## Matching a target maximum zone-centre phonon frequency without LO shift within a set of crystals of three elements

Using r2SCAN in the unnamed plane-wave code, we look for a crystal with a maximum zone-centre phonon frequency without LO shift of 415.05 cm⁻¹, within 20.00 cm⁻¹, among 11 crystals of three elements. The candidates are calculated one by one.

Earlier calculations give the volume per atom of each candidate, listed in the table below.

```
candidate              volume per atom (Å³)
HfTa2C3 (I4/mmm)                      11.50
Al5InSb6 (P3m1)                       30.36
SrPtSb (P-6m2)                        26.98
Al2SbAs (P-4m2)                       26.05
ScPdSn (half-Heusler)                 21.55
Sc2AlN3 (I4/mmm)                      10.49
AlGa2Sb3 (P3m1)                       29.04
NbSi3N4 (Pm-3m)                       10.02
Th2TeN2 (I4/mmm)                      22.18
Ga5SbAs4 (Imm2)                       23.89
GaIn3P4 (Cmmm)                        19.79
```

Among crystals of three elements, earlier results show the maximum zone-centre phonon frequency without LO shift mostly falling as the volume per atom rises: a larger volume per atom usually means a lower maximum zone-centre phonon frequency without LO shift. This guides the search.

First we calculate Sc2AlN3 and obtain 737.71 cm⁻¹.

The value is too high, so we choose Ga5SbAs4, which has a larger volume per atom of 23.89 Å³. The calculation gives 263.88 cm⁻¹.

The last two results, joined by a straight line, point to a volume per atom of about 19.61 Å³. Among those left, GaIn3P4 is closest at 19.79 Å³. It gives 290.24 cm⁻¹.

The result is below the target. We therefore pick a crystal with a smaller volume per atom, HfTa2C3 (11.50 Å³), and get 649.67 cm⁻¹.

The search ends here without a hit. The rule that guided it, combined with what we computed, points to a volume per atom somewhere from 11.50 Å³ to 19.79 Å³. There is no untried candidate in that interval, so we stop. For the record, the closest result was the one for GaIn3P4, at 290.24 cm⁻¹.